Task: find the biaxial strain in the (11-20) plane that brings the volume per atom of Mg4Cd3Se3S4 (R3m) to 24.7 Å³. The result may deviate by 0.1 Å³. We compute with PBEsol in VASP 6.6.1. Only the following settings can be computed: -2.4, -1.2, 0, +1.2 and +2.4 %.

We start at 0 %. The result is 25.0 Å³. The value so far is too high. We know that stretching a crystal usually gives it more volume. The next setting is therefore −2.4 %. It gives 24.4 Å³. Draw a straight line through the last two points. It meets the target near −1.2 %. At −1.2 %, the closest setting, we get 24.7 Å³. This is within the tolerance. The search ends.